Which uniaxial strain along z gives GaN (CsCl type) a shortest interatomic distance of 2.398 Å, within 0.001 Å? We answer this with PBE calculations in the unnamed plane-wave code. Runs are available at 0, +2.39, +2.71 and +4.02 % and at no other setting, so the answer must be one of these.

At 0 %, our first run yields 2.375 Å. The value so far is too low. Since stretching a crystal usually moves its atoms apart, we move to +2.71 %, which gives 2.397 Å. The result matches 2.398 Å within the tolerance, which ends the search.